Here, 13 molybdenum-doped crystals are candidates, and the task is to find one whose maximum gap near the Fermi level is 1.002 eV, within 0.060 eV. Maximum gap near the Fermi level is calculated for each in turn with r2SCAN+rVV10 in the unnamed code. The table below lists the distance to the site's neighbours of each candidate, taken from earlier calculations.

```
candidate   crystal structure                      defect  mean distance to neighbours (Å)
GeBi2Te4                 R-3m  Mo-doped, cell of 28 atoms                            2.868
ZnSnP2                  I-42d  Mo-doped, cell of 40 atoms                            2.371
ZnTe              zinc blende  Mo-doped, cell of 32 atoms                            2.638
CdSiP2                  I-42d  Mo-doped, cell of 40 atoms                            2.360
ZrS2                CdI2 type  Mo-doped, cell of 27 atoms                            2.483
Cu2ZnSnSe4                I-4  Mo-doped, cell of 32 atoms                            2.450
Y3TaO7                   Cmcm  Mo-doped, cell of 44 atoms                            1.963
CdSe                 wurtzite  Mo-doped, cell of 36 atoms                            2.482
ZnO                  wurtzite  Mo-doped, cell of 36 atoms                            1.965
SiC                    P6_3mc  Mo-doped, cell of 48 atoms                            2.026
In2O3                    R-3c  Mo-doped, cell of 40 atoms                            2.129
LaAlO3                   R-3c  Mo-doped, cell of 40 atoms                            2.047
ZnS               zinc blende  Mo-doped, cell of 32 atoms                            2.344
```

Guiding the choice here is a trend from earlier results for molybdenum-doped crystals, in which a larger distance to the site's neighbours mostly comes with a smaller maximum gap near the Fermi level.

The search begins with Mo-doped Y3TaO7, which gives 1.712 eV. Too high. Next comes Mo-doped ZnS, whose distance to the site's neighbours is larger at 2.344 Å, and it gives 2.014 eV. The result for Mo-doped ZnS moved away from the target, against the rule of thumb, so distance to the site's neighbours is not all that counts. The search goes on. Since the result is too high, Mo-doped GeBi2Te4 is chosen for its larger distance to the site's neighbours (2.868 Å). It gives 0.620 eV. A straight line through the last two results puts the target at a distance to the site's neighbours of about 2.724 Å. Of those left, Mo-doped ZnTe comes nearest (2.638 Å), and it gives 0.998 eV. That value lies within the tolerance, and the search among crystals ends here after four runs.